For Zr3HfSe12 (Cm), what strain along [010] under uniaxial stress gives a density of 6.146 g/cm³ within 0.010 g/cm³? Calculations with HSE06+D3, done in VASP 6.6.1, will tell us. Keep in mind that the search is limited to the settings -3, -1.5, 0, +1.5 and +3 %, because runs can only be carried out at these.

To start, we try −1.5 %, which gives 6.080 g/cm³. The result so far is too low. Since stretching a crystal usually lowers its density, the next setting should lie on the side that corrects this, so we ran −3 %, which gave 6.141 g/cm³. This meets the target within the tolerance, and the search stops here. All together, two runs were made.